Finding the strain along [010] under uniaxial stress that gives GeSn (Pmm2) the wanted volume per atom

This entry searches for the strain along [010] under uniaxial stress at which the volume per atom of GeSn (Pmm2) is 29.775 Å³, allowing 0.020 Å³. PBE calculations in GPAW supply the values. Runs are possible only at the following settings: -3, -2, -1 and 0 %.

Starting at 0 %, the calculation gives 29.936 Å³. The value so far is too high. Since stretching a crystal usually gives it more volume, the next run moves to -2 %, which gives 29.613 Å³. A linear estimate from the last two points puts the target near -1.0 %. I run at -1 %, the closest setting, and get 29.778 Å³. The target of 29.775 Å³ is now met within the tolerance, so the search ends after three runs.